Among 12 crystals that contain aluminium, one is sought whose maximum zone-centre phonon frequency without LO shift is 254.7 cm⁻¹, within 20.0 cm⁻¹. Each candidate is calculated in turn, using PET-MAD-S 1.6 in UPET. Earlier calculations give the mean nearest-neighbour distance for every candidate. They are listed below.

| candidate | structure | mean nearest-neighbour distance (Å) |
|---|---|---|
| Al5Pd | I4/mcm | 2.60 |
| Al3In3Sb4As2 | P3m1 | 2.62 |
| AlGa3InAs5 | Imm2 | 2.48 |
| LiAl2AgSe4 | I-4 | 2.45 |
| AlB4As5 | R3m | 2.10 |
| Sc2Al3BN6 | Cm | 1.82 |
| Sc5AlN6 | P31m | 2.05 |
| Al3GaSb3P | Cm | 2.53 |
| AlCuSn | Fmmm | 2.67 |
| Y2AlInN4 | I-4m2 | 2.16 |
| AlGa4InSb6 | P3m1 | 2.67 |
| LuZrNbAl | Pmm2 | 3.00 |

The choice is guided by earlier results. For crystals that contain aluminium, those with a larger mean nearest-neighbour distance mostly show a lower maximum zone-centre phonon frequency without LO shift.

1. The first candidate is AlB4As5. Its maximum zone-centre phonon frequency without LO shift comes out as 672.6 cm⁻¹.
2. The value is too high. So the search moves to a larger mean nearest-neighbour distance. The next candidate is AlGa4InSb6 (2.67 Å), which gives 319.8 cm⁻¹.
3. This is too high. So the next candidate should have a larger mean nearest-neighbour distance. It is LuZrNbAl, with a mean nearest-neighbour distance of 3.00 Å. It gives 264.8 cm⁻¹.

So this crystal meets the target of 254.7 cm⁻¹. The search stops.